In this exercise, the pressure is varied until the volume per atom of Ni4Si3Ge (P2_1) lies within 0.1 Å³ of 11.7 Å³. The volume per atom is calculated with r2SCAN in VASP. You may choose from 0, 2, 4, 6 and 8 GPa, and no other settings are possible.

A first calculation at 0 GPa yields 12.2 Å³. So far the result is too high, and it is known that pressure lowers the volume per atom. The search therefore continues with 2 GPa and obtains 12.1 Å³. The last two runs, joined by a straight line, point to about 10.0 GPa. At 8 GPa, the nearest setting available, the result is 11.7 Å³. Since this is within the tolerance, no further runs are needed. In total the search took three runs.

Below, each run appears in the order it was made.

| pressure (GPa) | volume per atom (Å³) |
|---|---|
| 0 | 12.2 |
| 2 | 12.1 |
| 8 | 11.7 |